Among 10 crystals that contain copper, we seek one whose transverse speed of sound is 1.90 km/s, to within 0.03 km/s. Runs in SIESTA with WC give the transverse speed of sound candidate by candidate.

The mean atomic mass of every candidate is already known:

| candidate | structure | mean atomic mass (u) |
|---|---|---|
| TlCuS2 | P-4m2 | 83.01 |
| GaCuSe2 | I-42d | 72.80 |
| LaCu2 | P6/mmm | 88.67 |
| ScInCu2O4 | P-3m1 | 43.86 |
| Cu2HgSiTe4 | I-42m | 108.27 |
| TlCuTe2 | P-4m2 | 130.78 |
| CuSn4 | Ccce | 107.68 |
| Al2CuAuSe4 | I-4 | 78.80 |
| BaCu2Se2 | I4/mmm | 84.47 |
| AlCuSn | Ima2 | 69.75 |

Among crystals that contain copper, earlier results show that a higher mean atomic mass mostly goes with a lower transverse speed of sound. This guides the choice. The search begins with AlCuSn, whose transverse speed of sound is 2.26 km/s. Since the value is too high, we choose LaCu2, whose mean atomic mass is higher at 88.67 u. Its result is 1.88 km/s. The value falls within the tolerance, which makes this the crystal the search looks for.